### Finding the biaxial strain in the (001) plane that gives Si2GeO6 (C2) the wanted band gap

I looked for the biaxial strain in the (001) plane at which Si2GeO6 (C2) has a band gap of 4.576 eV, allowing 0.008 eV either way, using PBE in GPAW 26.7.0. Runs are possible only at the following settings: -2, -1, 0, +1 and +2 %.

At +2 %, the first calculation gave 4.520 eV. +1 % was tried next, because the first run, made at the end of the range of settings, gave a value that was too low and left candidates on one side only. It gave 4.560 eV. Since the last step helped but did not go far enough, I continued to 0 %, which gave 4.600 eV. The search ends without a suitable setting. Between the neighbouring settings 0 % and +1 %, the results enclose 4.576 eV, yet both fall outside the tolerance. The nearest is +1 %, at 4.560 eV, and linear interpolation places the target at roughly +0.6 %.